Among 16 crystals of space group Pnma, a crystal is sought with an effective electron mass of 1.34 mₑ, within a tolerance of 0.04 mₑ. The effective electron mass of each candidate is calculated in turn with PBE, using VASP 6.6.1. The table below lists the band gap of each candidate, taken from earlier calculations.

| candidate | band gap (eV) |
|---|---|
| Li2HClO | 5.208 |
| LiMgP | 0.560 |
| Bi2S3 | 1.384 |
| LaTeBr | 0.738 |
| CsSrBr3 | 4.501 |
| Al2SiO5 | 4.956 |
| ZnAl2O4 | 3.168 |
| LaGaO3 | 3.301 |
| YF3 | 7.582 |
| CaSO3 | 4.393 |
| KSn3P3 | 1.075 |
| LaTeCl | 0.887 |
| La2TiO5 | 3.332 |
| Mg2SiO4 | 4.663 |
| SrH2 | 3.129 |
| SrCaSn | 0.313 |

Previous results for crystals of space group Pnma indicate that the effective electron mass is mostly larger where the band gap is larger. This relation informs the selection.

LaTeCl is calculated first and gives 0.54 mₑ.

This result is too low, so a crystal with a larger band gap is taken next: CaSO3, with a band gap of 4.393 eV. It gives 1.35 mₑ.

The result matches the target of 1.34 mₑ, so this crystal is the one sought.